This section looks for the strain along [0001] under uniaxial stress at which the band gap of Zn4Hg4SeS7 (P3m1) comes to 0.256 eV (to within 0.007 eV). The calculations use PBE in the unnamed plane-wave code. A run may be requested at -4.5, -3, -1.5 and 0 %, but not at any other setting.

We begin at 0 %, which gives 0.153 eV.

With the first run already at an end of the range and its value too low, there was just one direction left to go. Moving that way to −1.5 % gave 0.209 eV.

A linear estimate from the last two runs puts the target at roughly −2.8 %. We therefore run at −3 %, the closest available setting, and obtain 0.256 eV.

This meets the target. The setting sought is −3 %, where the value is 0.256 eV, and three runs were needed to find it.